Which of 13 films that contain hafnium has an ionisation energy of 7.682 eV, within 0.200 eV? This is answered by calculating the ionisation energy of one candidate at a time, with LDA in SIESTA 5.4.2. All crystal structures in this set come from an earlier relaxation with PBEsol.

The following table collects the band gap of the candidates, as found in earlier calculations.

| candidate | crystal structure | film | band gap (eV) |
|---|---|---|---|
| HfSO(001) | P2_13 | 11.3 Å | 1.970 |
| HfPbO3(001) | Pnma | 5.8 Å | 3.530 |
| Sr2ZrHfN4(010) | C2/m | 8.3 Å | 0.345 |
| Rb2CaHfSe4(010) | C2/m | 8.1 Å | 2.102 |
| Y2Hf2O7(010) | C2/m | 14.1 Å | 3.587 |
| HfTiC2(10-10) | R-3m | 3.6 Å | 0.402 |
| HfTiSe4(110) | I4_1/amd | 12.5 Å | 0.718 |
| HfTiO4(010) | Pc | 4.9 Å | 3.352 |
| HfSiC2(11-20) | R3m | 6.6 Å | 0.761 |
| HfVO4(100) | Cmmm | 6.5 Å | 0.171 |
| ZrHfO4(010) | P2_1/c | 4.8 Å | 4.298 |
| HfSiO4(110) | I4_1/amd | 7.0 Å | 4.148 |
| Sr2ZrHfO6(100) | I4/m | 11.5 Å | 3.776 |

Earlier results for films that contain hafnium show that those with a larger band gap mostly have a higher ionisation energy. This guides the choice of candidates. The search starts with Y2Hf2O7(010), whose ionisation energy turns out to be 5.726 eV. That is below the target. The next candidate therefore has a larger band gap: ZrHfO4(010), at 4.298 eV, which gives 7.746 eV. It matches the target of 7.682 eV, so the search ends here.